**Maximum zone-centre phonon frequency without LO shift among crystals that contain antimony**

Goal: find, among 11 crystals that contain antimony, a crystal whose maximum zone-centre phonon frequency without LO shift is within 20 cm⁻¹ of 330 cm⁻¹. The maximum zone-centre phonon frequency without LO shift of each candidate is calculated separately with MACE-MPA-0 in MACE 0.3.16.

The mean atomic mass of each candidate is already known and listed below.

```
candidate	structure	mean atomic mass (u)
Al3Sb3AsP5	Pmm2	56.33
InNi2AgSb	P3m1	92.37
ScPdSb	half-Heusler	91.05
LiAgSb2O6	R32	45.43
ScZn2SbO6	Fm-3m	39.35
Li4GaIn2Sb	R-3m	56.11
InNiSb	half-Heusler	98.42
Sr3SbN	Pm-3m	79.73
Al3In2SbAs4	Cm	73.20
Cd2Ge2Sb3P	C2	95.79
Al4Sb2AsN	R3m	55.05
```

Within crystals that contain antimony, earlier results link a higher mean atomic mass to a lower maximum zone-centre phonon frequency without LO shift in most cases. Candidates are chosen with this in mind.

First, Sr3SbN is calculated. Its maximum zone-centre phonon frequency without LO shift is 198 cm⁻¹. The result falls short of the target. Moving to a lower mean atomic mass, we take Al3In2SbAs4 (73.20 u), which gives 333 cm⁻¹. This value matches the target of 330 cm⁻¹ within the tolerance, so the search ends with this crystal.